We searched 9 crystals of three elements for a Young's modulus of 42.8 GPa within 8.0 GPa, running PBE+D3(BJ) in Quantum ESPRESSO on one candidate at a time.

Each candidate's mean nearest-neighbour distance, taken from earlier calculations, is given in the table.

<table>
<tr><th>candidate</th><th>structure</th><th>mean nearest-neighbour distance (Å)</th></tr>
<tr><td>MgZnCl4</td><td>P2/m</td><td>2.479</td></tr>
<tr><td>Ca2LiIn</td><td>Heusler</td><td>3.289</td></tr>
<tr><td>In4SeS3</td><td>P3m1</td><td>2.563</td></tr>
<tr><td>BiClO</td><td>P4/nmm</td><td>2.574</td></tr>
<tr><td>SnPbBr6</td><td>R3</td><td>2.698</td></tr>
<tr><td>ZnH2O2</td><td>P-3m1</td><td>1.212</td></tr>
<tr><td>GaInS2</td><td>P-6m2</td><td>2.440</td></tr>
<tr><td>B2PN</td><td>Cm</td><td>1.610</td></tr>
<tr><td>ZnSiN2</td><td>R3m</td><td>1.778</td></tr>
</table>

In earlier results for crystals of three elements, the Young's modulus was mostly lower when the mean nearest-neighbour distance was larger. The candidates were chosen with this in mind.

We started with MgZnCl4, which gave 31.7 GPa. This was too low, so the next candidate had a smaller mean nearest-neighbour distance: GaInS2, at 2.440 Å. It gave 46.1 GPa. This crystal was the one sought, which ended the search.